Os (hcp): finding the right pressure for a target Debye temperature

Take Os (hcp). Which pressure gives it a Debye temperature of 486.8 K, to within 0.5 K? We'll find out by running PBEsol in Quantum ESPRESSO 7.5. We can't pick any setting we like. We can run at 0, 1.5, 3 and 6 GPa, and only there.

Start with 0 GPa. It comes out at 484.4 K.

Too low at the extreme setting. So we can drop that end and look only the other way. 1.5 GPa is next. The result is 486.9 K.

That is inside the tolerance. We end the search after two runs.

For exactly 486.8 K, interpolation between the runs gives about 1.44 GPa.